Goal: a minimum direct gap of 1.993 eV for Sc2GaIn2N5 (R3m), within 0.006 eV, by adjusting the biaxial strain in the (0001) plane. All runs use PBEsol in FLEUR MaX-R8.1. The crystal structures used here had been relaxed beforehand with LDA. The workflow only runs at a fixed set of settings, so I can choose among -0.75, 0, +0.75 and +1.5 % and no other values.

Starting at +1.5 %, I get 1.909 eV. Run one was made at the extreme setting and fell short of the target. With the remaining settings all on one side, +0.75 % came next. Its result was 1.957 eV. A linear estimate from the last two runs puts the target near +0.19 %, so I run at 0 %, the closest setting available. It gives 1.994 eV. The value is within the tolerance, which completes the search in three runs.